Finding the strain along [111] under uniaxial stress that gives Li2S (antifluorite) a target mean nearest-neighbour distance

At which strain along [111] under uniaxial stress does the mean nearest-neighbour distance of Li2S (antifluorite) reach 2.4139 Å, within 0.0030 Å? We answer this with PBE calculations in ABINIT. Our choice is restricted to -3, -2, -1 and 0 %, because these are the only settings at which a run can be done.

We start at 0 % and obtain 2.4708 Å. So far the result is too high. We know that stretching a crystal usually moves its atoms apart, and this tells us which side to move to. The next setting is −2 %, and it gives 2.4317 Å. Fitting a straight line through the last two results gives about −2.9 %. The next run is at −3 %, as close as we can get, and it gives 2.4137 Å. This matches the target of 2.4139 Å within the tolerance, so the search stops after three runs.